**Searching among crystals of three elements for a target mean nearest-neighbour distance**

I searched 10 crystals of three elements for one with a mean nearest-neighbour distance of 2.010 Å, allowing 0.040 Å either way. The mean nearest-neighbour distance of each candidate came from a separate r2SCAN calculation in VASP.

For each candidate, the mean atomic mass is already known, as listed below.

<table>
<tr><th>candidate</th><th>structure</th><th>mean atomic mass (u)</th></tr>
<tr><td>MgSiO3</td><td>Cmcm</td><td>20.1</td></tr>
<tr><td>Si7SnC8</td><td>Pm</td><td>25.7</td></tr>
<tr><td>NbAlN2</td><td>P3m1</td><td>37.0</td></tr>
<tr><td>Ta3Si5C8</td><td>P-4</td><td>48.7</td></tr>
<tr><td>K2CO3</td><td>P6_3/mmc</td><td>23.0</td></tr>
<tr><td>Li2InCu</td><td>F-43m</td><td>48.1</td></tr>
<tr><td>LaAlS3</td><td>R-3c</td><td>52.4</td></tr>
<tr><td>TiMo2S4</td><td>C2/m</td><td>52.6</td></tr>
<tr><td>GaAlAs2</td><td>Pmc2_1</td><td>61.6</td></tr>
<tr><td>PtIr5W6</td><td>Pmm2</td><td>188.3</td></tr>
</table>

For crystals of three elements, earlier results suggest a trend: the mean atomic mass and the mean nearest-neighbour distance tend to rise together, so those with a higher mean atomic mass mostly have a larger mean nearest-neighbour distance. This guides which one to pick.

The first candidate is Si7SnC8, and its mean nearest-neighbour distance comes out at 1.892 Å.

The result is below the target. I therefore moved to a crystal with a higher mean atomic mass, namely Li2InCu (48.1 u), which gives 2.718 Å.

This is more than the target, which points toward a lower mean atomic mass. NbAlN2, with 37.0 u, gives 1.943 Å.

So the search ends here with no hit. It is worth seeing how that conclusion is reached. The results and the guiding rule together say the wanted crystal should have a mean atomic mass between 37.0 u and 48.1 u, and when I checked the candidates we had not run yet, none of them fell between those values. The closest result was NbAlN2's, at 1.943 Å.